The question is which of 14 crystals of space group R-3m has a formation energy of -1.3153 eV/atom, to within 0.0600 eV/atom. Candidates are calculated one after the other with PBE in CP2K. For each candidate, earlier calculations provide the mean nearest-neighbour distance. They are summarised below.

```
candidate  mean nearest-neighbour distance (Å)
CuPt                                      2.68
RbLi6BiO6                                 2.09
LiAsSe2                                   2.74
TiW4                                      2.73
Nb3W                                      2.83
Nb4Se3                                    2.68
InBi                                      3.48
MgCuO2                                    2.14
NaLiCo2O4                                 2.02
ZrVC2                                     2.18
Na2Li2SO                                  2.40
HfSnSe4                                   2.80
Zr5SiN8                                   2.06
Ge2SeS                                    2.76
```

Earlier work on crystals of space group R-3m links the mean nearest-neighbour distance to the formation energy. Where the mean nearest-neighbour distance is larger, the formation energy is mostly higher as well. This guides the selection. For the first candidate, HfSnSe4, the formation energy is -0.6182 eV/atom. This result is too high. A crystal with a smaller mean nearest-neighbour distance is taken next. This is Na2Li2SO, with a mean nearest-neighbour distance of 2.40 Å, and it gives -1.1114 eV/atom. Fitting a straight line through the last two results points to a mean nearest-neighbour distance of about 2.23 Å. ZrVC2 is the closest candidate left, at 2.18 Å, and gives -0.6215 eV/atom. Contrary to the expected trend, ZrVC2 takes the value further from the target. This shows that the mean nearest-neighbour distance is not the only factor. The search continues. Since the result is too high, a candidate with a smaller mean nearest-neighbour distance is chosen. NaLiCo2O4 has a mean nearest-neighbour distance of 2.02 Å and gives -1.3982 eV/atom. The last two results define a straight line that meets the target at a mean nearest-neighbour distance near 2.04 Å. The candidate Zr5SiN8, with 2.06 Å, comes closest. The calculation gives -1.3063 eV/atom. This crystal meets the target of -1.3153 eV/atom within the tolerance. Five runs were needed in total.